Searching crystals that contain zinc for a chosen band gap

Using GLLB-SC in GPAW, we calculate the band gap of 12 crystals that contain zinc one at a time until one reaches 4.0 eV, within 0.2 eV. The structures used here had previously been relaxed with LDA.

The known mean atomic mass of each candidate is shown below.

| candidate | structure | mean atomic mass (u) |
|---|---|---|
| CdZnS2 | P-4m2 | 60.48 |
| ZnO | wurtzite | 40.69 |
| ZnSiN2 | Pna2_1 | 30.37 |
| Zn3TeS2 | P3m1 | 64.64 |
| Zn6TeSe5 | R3 | 76.23 |
| Zn5CdHg2S8 | Pm | 68.56 |
| Zn4Si3GeN8 | P1 | 33.15 |
| ZnGeAs2 | I-42d | 71.96 |
| ZnCdHgS3 | Imm2 | 79.09 |
| MgZn3Cd2Se6 | P31m | 76.59 |
| ZnS | zinc blende | 48.72 |
| Sr2ZnMoO6 | Fm-3m | 43.26 |

Earlier results for crystals that contain zinc show that those with a higher mean atomic mass mostly have a smaller band gap. This trend guides the choice among the candidates. The first candidate is Zn6TeSe5, and its band gap comes out as 2.3 eV. That falls short of the target, which points to a lower mean atomic mass. The next candidate is ZnS (48.72 u), and it yields 3.9 eV. The search thus ends with this crystal, which matches the target of 4.0 eV within the tolerance. In total it took two runs.